This entry tracks a search for the shear strain between [001] and [010] that brings the mean nearest-neighbour distance of WMoSeS3 (Cm) to 2.4173 Å, within 0.0010 Å, using PBE+D3(BJ) calculations in VASP 6.6.1. Calculations are available only at the following settings: 0, +2.25, +4.5 and +6.75 %.

The first run, at 0 %, gives 2.4214 Å. The first run sat at one end of the available settings and its value came out too high. That leaves only the settings on one side, so the next run uses +2.25 %, which gives 2.4168 Å.

The search is finished: the result lies within the tolerance, reached in two runs. Interpolation between the runs gives about +2.01 % as the setting for exactly 2.4173 Å.